Finding the strain along [1-100] under uniaxial stress at which AlIn5AsP5 (P3m1) has the desired band gap

At what strain along [1-100] under uniaxial stress does the band gap of AlIn5AsP5 (P3m1) reach 0.38 eV, within 0.01 eV? This is determined by calculations with PBEsol in the unnamed code. Calculations are possible at 0, +0.8, +1.6 and +2.4 % and at no other settings.

The first run, at +2.4 %, gives 0.33 eV.
Since the first run was made at an extreme setting and returned a value that was too low, the search can continue in one direction only. The next run used +1.6 % and gave 0.37 eV.
Since this is within the tolerance, the search is closed, having taken two runs in total.